**Search over pressure for a set maximum atomic spin moment in V2Sb2P3Cl3 (Pmm2)**

Calculations with PBEsol, run in VASP, are used to find the pressure at which V2Sb2P3Cl3 (Pmm2) has a maximum atomic spin moment of 1.509 μB to within 0.010 μB. No settings other than 0, 0.5, 1, 1.5 and 2 GPa are available for calculation.

A first run at 0 GPa yields 1.713 μB. The search began at one end of the range, where the value came out too high. Moving to the only side left, 1 GPa gives 1.628 μB. Drawing a straight line through the last two results gives about 2.40 GPa, so the next run is at 2 GPa, the nearest setting. It gives 1.515 μB. That is close enough to 1.509 μB, and the search finishes here.